The strain along [100] under uniaxial stress at which ZrS3 (P2_1/m) attains a given volume per atom

Which strain along [100] under uniaxial stress brings the volume per atom of ZrS3 (P2_1/m) to 19.862 Å³, within 0.030 Å³, was established by successive PET-OMat-S+D3(BJ) calculations with UPET 0.3.1. Calculations are available only at -2, -1, 0, +1 and +2 %, so the search is confined to these settings.

At 0 %, the initial run yields 20.154 Å³. It is known that stretching a crystal usually gives it more volume. As the result so far was too high, the search continued with -1 %, yielding 20.011 Å³.

A straight line through the last two results reaches the target at about -2.0 %. The nearest available setting is -2 %, which gives 19.869 Å³. That result falls within the tolerance, which brought the search to an end.